10 crystals of three elements are candidates. Goal: volume per atom 9.78 Å³ within 0.60 Å³. The volume per atom of each is computed in turn with PET-OMAD-S in UPET. Candidates, with mean atomic mass as already known:

```
candidate        mean atomic mass (u)
LiAgS (Pnma)                    48.96
Y3Si2Br (P-3m1)                 67.13
Y2GaN3 (P-3m1)                  48.26
MoSnO5 (Pmc2_1)                 42.09
CdSnAs2 (Aem2)                  95.24
Zr4P4C (I4/mmm)                 55.64
Al2AsP (P4/mmm)                 39.96
SnSiO4 (I4_1/a)                 35.13
HfTi3C4 (Pm-3m)                 46.27
NbMoN2 (Pmma)                   54.22
```

Guide for the choice: in earlier results on crystals of three elements, those with a higher mean atomic mass mostly had a larger volume per atom.

1. CdSnAs2 is calculated first: 28.11 Å³.
2. Too high. Next is HfTi3C4, with the lower mean atomic mass of 46.27 u, giving 10.59 Å³.
3. The last two results, joined by a straight line, place the target near a mean atomic mass of 44.01 u. MoSnO5, with 42.09 u, is closest of those left. Result: 15.94 Å³.
4. MoSnO5 moves the value away from the target. The rule of thumb fails here, and mean atomic mass is not the only factor. The search continues. A candidate with a lower mean atomic mass should bring the value down. The next one is SnSiO4, whose mean atomic mass is 35.13 u, and it gives 9.76 Å³.

This crystal matches the target of 9.78 Å³. The search ends after four runs.